Using PET-OMat-S in UPET, the strain along [110] under uniaxial stress is varied until the mean nearest-neighbour distance of Ta5Ge3 (I4/mcm) lies within 0.0005 Å of 2.6365 Å. The available settings were limited to -1, -0.5, 0, +0.5 and +1 %.

Starting at +1 %, the calculation gives 2.6380 Å.

The value so far is too high. Since stretching a crystal usually moves its atoms apart, the next setting is +0.5 %, which gives 2.6364 Å. This is within the tolerance, and the search ends after two runs.